At which pressure does the mean nearest-neighbour distance of AlBiS3 (R3c) come to 2.4930 Å, within 0.0007 Å? This was determined from optB88-vdW calculations in SIESTA 5.4.2. The available settings are limited to 0, 0.5, 1 and 1.5 GPa.

At 0 GPa, a value of 2.4986 Å is obtained. The value so far is too high. Since pressure usually brings the atoms closer together, the next run uses 1 GPa, which gives 2.4916 Å.

The results at 0 GPa and 1 GPa bracket the target. A run at 0.5 GPa, between the two, yields 2.4950 Å. Neither 0.5 GPa nor 1 GPa gives a result within tolerance, although the target of 2.4930 Å lies between them and no setting exists in between. The nearer of the two is 1 GPa, at 2.4916 Å. Interpolating linearly, the target would be reached at about 0.79 GPa.

Each of the runs discussed above is collected in the table that follows, ordered as they were run.

| pressure (GPa) | mean nearest-neighbour distance (Å) |
|---|---|
| 0 | 2.4986 |
| 1 | 2.4916 |
| 0.5 | 2.4950 |